A crystal with a chosen band gap from among crystals that contain chlorine

This section follows a search among 9 crystals that contain chlorine for a band gap of 2.140 eV, within 0.200 eV, in which the candidates are calculated one at a time with rSCAN in Quantum ESPRESSO 7.5. All structures had first been relaxed with r2SCAN, and the present calculations were carried out on these relaxed structures.

Each candidate's mean atomic mass is known beforehand, as the following table shows.

| candidate | structure | mean atomic mass (u) |
|---|---|---|
| Cs3P2Cl9 | P-3m1 | 55.7 |
| Cs3P2Br4Cl5 | P1 | 68.4 |
| NaAgCl2 | R-3m | 50.4 |
| KNaCl2 | Cmcm | 33.2 |
| LaCl3 | P6_3/m | 61.3 |
| NaLi3Cl4 | Pm-3m | 23.2 |
| LiCl | rock salt | 21.2 |
| Na3ClO | Pm-3m | 24.1 |
| RbCdCl3 | P6_3mc | 60.8 |

Earlier results for crystals that contain chlorine show that those with a higher mean atomic mass mostly have a smaller band gap. This guides the choice among the candidates. We begin with NaAgCl2, for which the calculation gives 3.056 eV. Being too high, this points towards a higher mean atomic mass. The candidate LaCl3, with a mean atomic mass of 61.3 u, gives 5.035 eV. Contrary to the rule of thumb, LaCl3 takes the result further from the target, which shows that the mean atomic mass is not the only factor at work. We continue the search all the same. To bring the result down, a crystal with a higher mean atomic mass is chosen, namely Cs3P2Br4Cl5 at 68.4 u, and it yields 2.110 eV. The value lies within the tolerance, so this is the crystal the search was meant to find.